Finding the share of Hf replaced by Al at which HfRu (CsCl type) reaches a given lattice parameter a

At which share of Hf replaced by Al does the lattice parameter a of HfRu (CsCl type) come to 4.4537 Å, within 0.0200 Å? This is found out here by a series of calculations with PBEsol, carried out in ABINIT. Runs are restricted to a fixed set of settings, namely 0, 33.3, 66.7 and 100 %.

The search is started at 0 %, where 4.5325 Å is obtained. A value that is too high was found at the first setting, which lies at the edge of the available range. All remaining candidates are on one side of it. 66.7 % is therefore chosen, and the result is 4.3440 Å.

The next setting is found with a straight line through the last two runs, which meets the target at about 28 %. At 33.3 %, the nearest setting available, a value of 4.4600 Å is obtained. The target is therefore met within the tolerance, and the search ends here after three runs.

All runs described above are listed in the table below, in the order in which they were made.

```
share replaced (%)   a (Å)
0                   4.5325
66.7                4.3440
33.3                4.4600
```